# On the biaxial strain in the (0001) plane required for a given density of MgGeN2 (R3m)

For MgGeN2 (R3m), the biaxial strain in the (0001) plane is sought at which the density equals 4.45 g/cm³ within a tolerance of 0.01 g/cm³. The calculations are done with PET-MAD-S 1.6 in UPET 0.3.1. Runs are possible at -1.5, -0.75, 0, +0.75 and +1.5 %, and at no intermediate or other setting.

At 0 %, the first calculation yields 4.34 g/cm³. The result so far is too low, and since stretching a crystal usually lowers its density, the setting −0.75 % is the appropriate next step. It gives 4.40 g/cm³.

Drawing a straight line through the last two points puts the target near −1.37 %. The next run is therefore made at −1.5 %, the nearest available setting, and gives 4.45 g/cm³. The target is thus met within the tolerance, and the search concludes after three runs.